The share of As replaced by P is sought at which the density of YAs (rock salt) comes to 4.502 g/cm³, to within 0.060 g/cm³. Runs use PET-OMAD-S with UPET. The entries for this crystal cover 0, 25, 50, 75 and 100 % and no other settings.

The first run, at 25 %, gives 5.432 g/cm³. The value lies above the target, and a probe at 75 % follows to find the direction. It returns 4.840 g/cm³. The last step went the right way but not far enough, so 100 % is next. It gives 4.527 g/cm³. This satisfies the tolerance. No more settings are tried.

The table that follows lists each run described above, in order.

```
share replaced (%)  density (g/cm³)
25                            5.432
75                            4.840
100                           4.527
```